The target is a lattice parameter a of 3.91 Å for KTaSO2 (P4/mmm), within 0.01 Å. To find the pressure that gives it, runs with PBE in ABINIT were made. Calculations can only be run at 0, 5, 10, 15 and 20 GPa.

With the first setting, 0 GPa, the value is 4.04 Å.
It is known that pressure usually shortens the lattice parameters. As the current value is too high, the next setting is 5 GPa, and it gives 4.00 Å.
According to a straight line through the last two runs, about 16.2 GPa should meet the target. The run at 15 GPa, the closest setting, gives 3.94 Å.
A straight line through the last two runs reaches the target at about 20.0 GPa. The nearest available setting is 20 GPa, which gives 3.91 Å.
That is close enough to 3.91 Å, so the search stops after four runs.